Among 9 crystals of two elements, the one sought has a maximum zone-centre phonon frequency without LO shift of 963.4 cm⁻¹, allowing 9.0 cm⁻¹. Its maximum zone-centre phonon frequency without LO shift is obtained candidate by candidate with PET-OMAD-S in UPET 0.3.1.

Each candidate's mean nearest-neighbour distance, taken from earlier calculations, is shown in the following table.

| candidate | structure | mean nearest-neighbour distance (Å) |
|---|---|---|
| In2Cu | I4/mcm | 2.75 |
| Mg3P2 | P-3m1 | 2.58 |
| HfNi2 | cubic Laves | 2.56 |
| NaHg3 | Cu3Au type | 3.20 |
| TiO2 | P3_221 | 1.80 |
| Si3Ge11 | R3m | 2.42 |
| Cu2Ir | P-3m1 | 2.54 |
| SiSb2 | Pa-3 | 2.75 |
| TaMo3 | P4/mmm | 2.73 |

Within crystals of two elements, earlier results link a larger mean nearest-neighbour distance to a lower maximum zone-centre phonon frequency without LO shift in most cases, which guides the choice of candidates.

A first calculation, for SiSb2, yields 250.6 cm⁻¹. With the result too low, TiO2 is chosen for its smaller mean nearest-neighbour distance of 1.80 Å. It returns 966.9 cm⁻¹. This crystal matches the target of 963.4 cm⁻¹ and is the one that was looked for. The search ends after two runs.